### Finding the thickness of a film with (311) faces that gives Rh (fcc) the right mean nearest-neighbour distance

The aim here is to find the thickness of a film with (311) faces at which the mean nearest-neighbour distance of Rh (fcc) reaches 2.484 Å, within 0.006 Å. Calculations with PBEsol in the unnamed plane-wave code provide the answer. Because runs can only be performed at 4.6, 6.8, 9.1 and 11.4 Å, the question comes down to choosing among these settings.

The first run, at 6.8 Å, gives 2.577 Å. The result lies above the target. To find out which way to go, a second run is made at 11.4 Å, and it gives 2.612 Å.

Going that way made things worse, so the search switches sides and lands at 4.6 Å, with a result of 2.487 Å. The result sits close enough to the target to count as a hit, and the search finishes after three runs.